Finding the share of O replaced by F that gives ZrO2 (P4_2/mnm) the lattice parameter a I want

Which share of O replaced by F brings the lattice parameter a of ZrO2 (P4_2/mnm) to 5.09 Å, within 0.01 Å, can be answered with PBEsol calculations in Quantum ESPRESSO 7.5, and that is what was done here. Keep in mind that the available settings are limited to 0, 6.25, 12.5 and 25 %.

At 0 %, the first result is 4.85 Å.
The first run used the setting at the very end of the range, and its result was too low, so the search continued with the settings on the only side left, beginning with 12.5 %. It gave 4.92 Å.
The change was in the right direction, though not enough of it, so the next run continues to 25 %. The result is 5.08 Å.
That meets the target within the tolerance, so we can stop here.